Which pressure gives BaTi2PbO6 (Amm2) the desired maximum zone-centre phonon frequency without LO shift

For BaTi2PbO6 (Amm2), we search for the pressure that gives a maximum zone-centre phonon frequency without LO shift of 683 cm⁻¹ within 6 cm⁻¹. The runs use PBEsol in Quantum ESPRESSO. Calculations are available only at 0, 5, 10 and 20 GPa.

The search begins at 10 GPa, with a result of 742 cm⁻¹. The value lies above the target. A second run, at 20 GPa, gives 796 cm⁻¹ and shows the direction. Drawing a straight line through the last two results points to about -0.9 GPa. At the nearest setting, 0 GPa, the result is 679 cm⁻¹. This is within the tolerance of the target, so the search stops.

The runs are summarized below in the order performed.

```
pressure (GPa)  max. phonon at Γ, no LO shift (cm⁻¹)
10                                               742
20                                               796
0                                                679
```